The task is to find the share of Te replaced by Se that brings the volume per atom of MgCdTeS (P3m1) to 26.8 Å³ within 0.2 Å³. I use PET-MAD-S 1.6 in UPET 0.3.1 for each run. Only the following settings can be computed: 0, 33.3, 66.7 and 100 %.

A first run at 100 % yields 25.7 Å³. I began with the setting at the end of the range. The value there is too low, so the remaining candidates all lie on one side, and I continue with 33.3 %, which gives 27.9 Å³.

I draw a straight line through the last two results. It meets the target near 67 %, so I run at 66.7 %, the closest setting, and get 26.8 Å³. This satisfies the tolerance, so no further run is needed.